Here I look among 8 crystals of space group C2 for one with an effective electron mass of 0.30 mₑ within 0.04 mₑ, calculating each candidate in turn with AM05 in VASP. All structures were first relaxed with r2SCAN, and I used them as they were. The table below shows the minimum direct gap for every candidate, taken from earlier calculations.

| candidate | minimum direct gap (eV) |
|---|---|
| Hf3Ge3N8 | 1.785 |
| Si3Ge3N8 | 3.155 |
| Zr3Ge3N8 | 1.591 |
| AlInCdTe2S2 | 1.147 |
| ScAlCdTe2S2 | 1.775 |
| Si8Ge7C | 0.369 |
| WSnO5 | 2.364 |
| HfWO5 | 2.418 |

In earlier results for crystals of space group C2, the effective electron mass is mostly larger when the minimum direct gap is larger. This tells me which candidate to try.

I begin with Si3Ge3N8 and get an effective electron mass of 0.39 mₑ. To bring the value down I need a smaller minimum direct gap, so I calculate HfWO5 (2.418 eV) and find 2.09 mₑ. Contrary to the rule of thumb, HfWO5 brings me further from the target. I note that the minimum direct gap is not all that counts and carry on. To bring the value down I need a smaller minimum direct gap, so I calculate Si8Ge7C (0.369 eV) and find 0.28 mₑ. The result is within the tolerance, so this is the crystal I wanted.